The aim is to find the biaxial strain in the (001) plane at which the mean nearest-neighbour distance of In4NiAg (I422) reaches 2.847 Å, to within 0.001 Å. Calculations with SevenNet-0 in SevenNet 0.13.0 are used for this. Only the following settings can be calculated: -0.5, 0, +0.5 and +1 %.

Starting at −0.5 % gives 2.852 Å.

Too high at the first, end-of-range setting. That leaves settings on one side only. The next, 0 %, gives 2.849 Å.

By a linear estimate the target lies at about +0.33 %. The nearest setting is +0.5 %, and it returns 2.846 Å.

This is within the tolerance, so the search ends.

The table below gives every run, in chronological order.

```json
[
  {"strain (%)": -0.5, "mean nearest-neighbour distance (Å)": 2.852},
  {"strain (%)": 0, "mean nearest-neighbour distance (Å)": 2.849},
  {"strain (%)": 0.5, "mean nearest-neighbour distance (Å)": 2.846}
]
```